**Search among crystals that contain gallium for a target maximum zone-centre phonon frequency without LO shift**

We look for a crystal among 11 crystals that contain gallium with a maximum zone-centre phonon frequency without LO shift of 654 cm⁻¹, to within 20 cm⁻¹. Each run covers one candidate, with PET-OMat-S in UPET. Earlier calculations give the following bulk modulus for the candidates:

```
candidate           bulk modulus (GPa)
GaIn2BBi4 (P3m1)                    36
GaNi6Si2 (P-62m)                   187
GaSb (zinc blende)                  46
GaIn2P3 (I-4m2)                     63
GaInBP3 (P3m1)                      80
GaAl3N4 (P-43m)                    186
Al2Ga3In3P8 (P3m1)                  69
ScAl2GaN4 (I-4)                    166
AlGa2In3P6 (P3m1)                   67
BaGa4Ag3 (P4/mmm)                   50
Al2GaAs2N (P3m1)                    75
```

In earlier results for crystals that contain gallium, the maximum zone-centre phonon frequency without LO shift is mostly higher where the bulk modulus is higher. This is used to pick candidates.

1. The first candidate is GaAl3N4, with a maximum zone-centre phonon frequency without LO shift of 690 cm⁻¹.
2. Above target. The next candidate, ScAl2GaN4, has a lower bulk modulus of 166 GPa and gives 662 cm⁻¹.

ScAl2GaN4 gives 662 cm⁻¹, which meets the target of 654 cm⁻¹. Total: two runs.